Find the strain along [010] under uniaxial stress for which the mean nearest-neighbour distance of HfNbGe2O8 (C222) is 1.980 Å, to within 0.001 Å. The mean nearest-neighbour distance comes from PBE calculations in Quantum ESPRESSO. The available settings are -2.4, -1.2, 0, +1.2 and +2.4 %. There are no runs at any other setting.

Starting point: 0 %, which gives 1.985 Å. That is too high, and one run does not tell us which way to go. So a second run at -1.2 %: it gives 1.987 Å. A linear estimate from the last two runs gives about +3.0 %. The closest available setting is +2.4 %, and it gives 1.980 Å. This lies within the tolerance of the target, and the search is done.

The table lists every run described above, in the order in which they were made.

```
strain (%)  mean nearest-neighbour distance (Å)
0                                         1.985
-1.2                                      1.987
2.4                                       1.980
```